## Exercise: a search through crystals of space group P3m1 for a chosen volume per atom

Which of 11 crystals of space group P3m1 has a volume per atom of 10.914 Å³, within 0.600 Å³? We calculate the volume per atom with LDA in the unnamed plane-wave code, one candidate at a time. The following table gives the known mean atomic mass for each candidate.

| candidate | mean atomic mass (u) |
|---|---|
| Ti3V3C4 | 34.45 |
| Co5Pd2Pt | 87.82 |
| Zn5CdO6 | 44.61 |
| Al6Sb3As2P | 59.00 |
| CoPd2W2Si4 | 83.53 |
| Mg2ZnCdO4 | 36.30 |
| ScInN2 | 46.95 |
| Mg6TeSe3S2 | 47.87 |
| Ta3Co2NiSi3 | 89.30 |
| Co3Ni4Si4 | 47.63 |
| Hg8Te2Se3S3 | 137.06 |

Earlier results tell us something useful here: among crystals of space group P3m1, the volume per atom is mostly larger when the mean atomic mass is higher. The choice of candidates follows this trend.

First we calculate ScInN2 and obtain 14.111 Å³. Too high. Next is Ti3V3C4, whose mean atomic mass is lower, at 34.45 u. Its result is 10.800 Å³. That is close enough: Ti3V3C4 gives 10.800 Å³. The search is finished after two runs.